Calculations with PBE in the unnamed code were used to determine the thickness of a film with (111) faces at which the mean nearest-neighbour distance of Cu3Pt (Cu3Au type) reaches 2.603 Å, within 0.001 Å. No settings other than 4.3, 6.5, 8.6 and 10.8 Å were considered in the calculations.

A first run is made at 4.3 Å. It gives 2.578 Å. A value that was too low was obtained in the first run, which used one of the two extreme settings. The remaining candidates all lay on one side, and 8.6 Å was taken next. The result was 2.603 Å. This value lies within the tolerance, so the search was concluded after two runs.